**Finding a wanted mean nearest-neighbour distance among crystals of space group Fm-3m**

Target: a mean nearest-neighbour distance of 3.1759 Å, within 0.0200 Å. The candidates are 12 crystals of space group Fm-3m. Their mean nearest-neighbour distance is calculated one by one with revTPSS in VASP.

The table below gives the known mean atomic mass of each candidate.

| candidate | mean atomic mass (u) |
|---|---|
| Sr2AlBiO6 | 51 |
| K2TaNbO6 | 45 |
| CaMoPb2O6 | 65 |
| Na2TaNbO6 | 42 |
| Ca2NbAlO6 | 30 |
| Li2TaNbO6 | 38 |
| Sr2NbAlO6 | 39 |
| Rb2TaNbO6 | 54 |
| TaNbCo6 | 78 |
| Cs2TaNbO6 | 64 |
| Cs3SbBr6 | 100 |
| TaCo6W | 90 |

The candidates are crystals of space group Fm-3m. For such crystals of space group Fm-3m, earlier results link a higher mean atomic mass with a larger mean nearest-neighbour distance in most cases. The choice relies on this link. The search starts with Li2TaNbO6. The result is 2.1440 Å. That is too low. The next candidate has a higher mean atomic mass. It is TaCo6W, with a mean atomic mass of 90 u. It gives 2.5225 Å. The value falls short. A higher mean atomic mass should help. Cs3SbBr6 has 100 u and gives 3.1842 Å. That is the crystal looked for. No further candidates are needed.